Finding the strain along [1-100] under uniaxial stress that gives SiC (R3m) a chosen mean nearest-neighbour distance

For SiC (R3m), the task is to find the strain along [1-100] under uniaxial stress at which the mean nearest-neighbour distance equals 1.889 Å to within 0.001 Å. The runs below are HSE06 calculations done in the unnamed code. The set of allowed settings is limited to -3, -1.5, 0, +1.5 and +3 %.

As a starting point, we take -1.5 %. The result is 1.867 Å. We know that stretching a crystal usually moves its atoms apart. With the current value too low, this points to +1.5 % as the next setting, which gives 1.886 Å. The last step went the right way but not far enough. The next run goes further, to +3 %, and gives 1.889 Å. At +3 %, with 1.889 Å, the 1.889 Å target is met after three runs.